### Solution: choosing the biaxial strain in the (001) plane that gives SiGe7 (Cmm2) its wanted mean nearest-neighbour distance

Question: which biaxial strain in the (001) plane gives SiGe7 (Cmm2) a mean nearest-neighbour distance of 2.439 Å, within 0.002 Å? It is answered by runs with Tersoff in LAMMPS 22 Jul 2025. Results can be obtained for -1, 0, +1 and +2 %, and for no other settings.

To begin, 0 % is tried, giving 2.419 Å.

So far the result is too low, and stretching a crystal usually moves its atoms apart. This points to +1 % as the next setting. It gives 2.430 Å.

Next comes +2 %, the available setting nearest to +1.8 %, where a straight line through the last two runs reaches the target. It gives 2.438 Å.

This is within the tolerance, so the search ends here.